Calculations with SCAN in GPAW are made, candidate by candidate, to find which of 11 crystals that contain potassium reaches a minimum direct gap of 2.7 eV within 0.1 eV.

Each candidate is listed below with its known mean atomic mass.

```
candidate         structure  mean atomic mass (u)
KNbO3      cubic perovskite                 36.00
K3SF                  Pm-3m                 33.67
K2Be2AsP              P-6m2                 33.69
CsKSnH6O6                R3                 26.18
KSr2AsBr2             P-6m2                 74.84
KNa2As              Heusler                 40.00
CsKGeH6O6                R3                 23.11
K2Te           antifluorite                 68.60
K2SiF6                Fm-3m                 24.47
KI                rock salt                 83.00
K3TeF                 Pm-3m                 52.78
```

For crystals that contain potassium, earlier results indicate that the minimum direct gap is mostly smaller where the mean atomic mass is higher. Candidates are chosen accordingly. The minimum direct gap of K3SF, taken first, comes out as 3.1 eV. A higher mean atomic mass is sought because the last value is too high. The candidate KNbO3 (36.00 u) is taken and gives 2.7 eV. This crystal is therefore the one sought, and the search ends after two runs.